# The mean nearest-neighbour distance of crystals of space group Cc: locating a target value

The question to be answered is which of 13 crystals of space group Cc has a mean nearest-neighbour distance of 2.41 Å, within 0.02 Å. The mean nearest-neighbour distance is calculated for one candidate at a time with SevenNet-0 in SevenNet. The search is guided by the mean atomic mass, which is known for each candidate and given in the table below.

```
candidate,mean atomic mass (u)
SiPb2N4,71
Hf2SiN4,63
SiGeSnO6,35
GaCuSeS,61
InCuSeS,72
GaIn2N3,57
AlCuSeS,50
Ge2SiN4,33
AlGaInN3,42
Ga2Se3,75
TiGeN2O,33
Ga2S3,47
GaAl3N4,26
```

The selection is guided by earlier results for crystals of space group Cc, in which a higher mean atomic mass mostly accompanies a larger mean nearest-neighbour distance.

The first candidate chosen is GaCuSeS. Its mean nearest-neighbour distance is calculated as 2.34 Å. Since the result falls short of the target, the next candidate should have a higher mean atomic mass. Hf2SiN4 is chosen (63 u), and 1.88 Å is obtained. For Hf2SiN4, the value departs from the target instead of approaching it, which shows that the mean atomic mass is not the only factor. The search goes on. A value below the target calls for a crystal with a higher mean atomic mass. The choice falls on Ga2Se3 (75 u), which yields 2.42 Å. This result is within the tolerance of the target, so the search among the crystals is complete.